The question here is at which biaxial strain in the (0001) plane the minimum direct gap of Zn2CdHgS4 (P3m1) reaches 1.677 eV, within 0.005 eV. We answer it with GLLB-SC calculations in GPAW. The structures used here come from an earlier relaxation with r2SCAN. The available settings are limited to 0, +1, +2 and +3 %.

The first calculation is done at 0 %. It comes out at 1.590 eV. The value from the first run, made at one end of the range of settings, is too low. The remaining candidates all lie on one side of it. Taking +1 % next, we get 1.637 eV.

A linear estimate from the last two runs points to about +1.9 %. The nearest setting we can use is +2 %, and it gives 1.678 eV. The result is close enough to the target, so we are done after three runs.

Here is a summary of all the runs above, kept in the order in which they were carried out.

```
strain (%)  minimum direct gap (eV)
0                             1.590
1                             1.637
2                             1.678
```